At which strain along [100] under uniaxial stress does the mean nearest-neighbour distance of Si3SnC4 (Amm2) reach 1.9088 Å, to within 0.0005 Å? Calculations with PBEsol in VASP 6.6.1 answer this. No setting other than -1.6, -0.8, 0, +0.8 and +1.6 % can be run.

The first run, at 0 %, gives 1.9151 Å.
So far the result is too high. It is known that stretching a crystal usually moves its atoms apart. The search therefore moves to -0.8 %, which gives 1.9124 Å.
A straight line through the two latest points meets the target at roughly -1.87 %. Next is -1.6 %, the nearest available, giving 1.9089 Å.
This lies close enough to the target of 1.9088 Å, and the search stops after three runs.